# Which of the crystals that contain iodine has the wanted band gap

Question: which of 12 crystals that contain iodine has a band gap of 4.16 eV, within 0.20 eV? The band gap is calculated with r2SCAN+rVV10 in the unnamed code, one candidate at a time.

For all candidates, the mean atomic mass is already available:

```
candidate                  mean atomic mass (u)
NiI2 (R-3m)                               104.2
BeI2 (Ibam)                                87.6
KI (rock salt)                             83.0
CuI (R-3m)                                 95.2
AuI (P4_2/ncm)                            161.9
SiI4 (Pa-3)                               107.1
KI (CsCl type)                             83.0
KI (zinc blende)                           83.0
CsPbI3 (cubic perovskite)                 144.2
PbIF (P4/nmm)                             117.7
CsSnI3 (cubic perovskite)                 126.5
AgI (rock salt)                           117.4
```

For crystals that contain iodine, a higher mean atomic mass has mostly gone with a smaller band gap in earlier results, and the choice follows this. Starting with AuI, the calculation gives 1.61 eV. To raise the result, the next crystal has a lower mean atomic mass: CsSnI3, 126.5 u, giving 0.29 eV. Against the rule of thumb, the result for CsSnI3 lies further from the target. Mean atomic mass alone does not decide the outcome, and the search goes on. Since the value is too low, the next candidate has a lower mean atomic mass: KI (rock salt), with 83.0 u. Result: 4.58 eV. By a straight line through the last two points, the target lies near a mean atomic mass of 87.3 u. BeI2, with 87.6 u, comes closest and gives 4.23 eV. This is the crystal sought, and the search stops here after four runs.